## Adjusting the pressure to reach a target minimum direct gap in Sr2HfSnO6 (C2/m)

In this example, the pressure is sought at which the minimum direct gap of Sr2HfSnO6 (C2/m) reaches 4.415 eV, within 0.040 eV. The question is answered by calculations with PBE in CP2K 2026.2. The choice of settings is limited, since a run can be set up only at 0, 4, 8 and 12 GPa.

The first run is made at 0 GPa, and a value of 3.839 eV is obtained.

The search was started at an extreme setting, and the result came out too low. Only one direction is left open. With 8 GPa, the next run yields 4.332 eV.

Moving in the same direction as before, the next run is made at 12 GPa. This is done because the last step went the right way but not far enough. It gives 4.531 eV.

Settings 8 GPa and 12 GPa are neighbours, and their results enclose the target, 4.415 eV. Neither of them is close enough, so the search ends without a match. The best result, 4.332 eV, is given by 8 GPa. By linear interpolation, the target would be reached at about 9.7 GPa.